At which thickness of a film with (11-20) faces does the band gap of BeTe (wurtzite) come to 2.37 eV, within 0.03 eV? Calculations with PBEsol in SIESTA are used to answer this. Before these calculations, the crystal structures were relaxed with PBE. Calculations are available only at the following settings: 4, 8, 12 and 16 Å.

Starting at 4 Å, the result is 2.92 eV. The search proceeds to 12 Å and obtains 2.44 eV. This follows from the first run, made at the edge of the range, having returned too high a value, which left only one side to explore. This is closer, but not yet close enough, so 16 Å is tried next, further in the same direction. It gives 2.35 eV. That is close enough to 2.37 eV, and no further runs are made. In total three runs were needed.

Below, the runs set out above are listed in full, in the order in which they were made.

\begin{tabular}{lr}
\hline
thickness (Å) & band gap (eV) \\
\hline
4 & 2.92 \\
12 & 2.44 \\
16 & 2.35 \\
\hline
\end{tabular}